**A target band gap among films that contain aluminium**

Among 15 films that contain aluminium, we look for a band gap of 1.429 eV with a tolerance of 0.100 eV. The band gap of each candidate is calculated with PBEsol in Quantum ESPRESSO, one at a time.

Before choosing, we collect what is already known. Earlier calculations provide the mean nearest-neighbour distance for each candidate:

\begin{tabular}{lrrr}
\hline
candidate & crystal structure & film & mean nearest-neighbour distance (Å) \\
\hline
Al2CoRu(110) & P4/mmm & 8.2 Å & 2.46 \\
Al3Rh(11-20) & P-6m2 & 5.8 Å & 2.51 \\
Al4C3(11-20) & R-3m & 6.7 Å & 1.95 \\
TiAlNiRu(110) & P4mm & 6.4 Å & 2.49 \\
GaAl3N4(11-20) & P3m1 & 6.3 Å & 1.83 \\
Sc3Al2N5(110) & C2/m & 11.6 Å & 2.00 \\
YAlN2(11-20) & P3m1 & 5.2 Å & 1.97 \\
Al2B2PN3(010) & Cm & 4.0 Å & 1.66 \\
AlGa4Sb5(11-20) & R3m & 8.7 Å & 2.64 \\
Al2Ge2O7(001) & C2/c & 9.1 Å & 1.75 \\
Mg3Sc3Al2(111) & – & 10 Å, Mg at the surface & 3.00 \\
Ta2AlCu(110) & Pmmm & 4.6 Å & 2.65 \\
AlAgO2(11-20) & P6\_3/mmc & 4.3 Å & 1.87 \\
Li2Al3Au3(111) & – & 9 Å, Al at the surface & 2.68 \\
Al2Ru(100) & I4/mmm & 15.6 Å & 2.56 \\
\hline
\end{tabular}

To decide which candidate to try, we use what is known about films that contain aluminium. Earlier results show that those with a larger mean nearest-neighbour distance mostly have a smaller band gap. First, Al2Ge2O7(001) is calculated. The result is a band gap of 3.436 eV. To lower the result, we choose a larger mean nearest-neighbour distance. The candidate Al3Rh(11-20) (2.51 Å) gives 0.000 eV. To raise the result, we choose a smaller mean nearest-neighbour distance. The candidate Al4C3(11-20) (1.95 Å) gives 1.403 eV. This matches the target of 1.429 eV within the tolerance, so this crystal is the one we are looking for.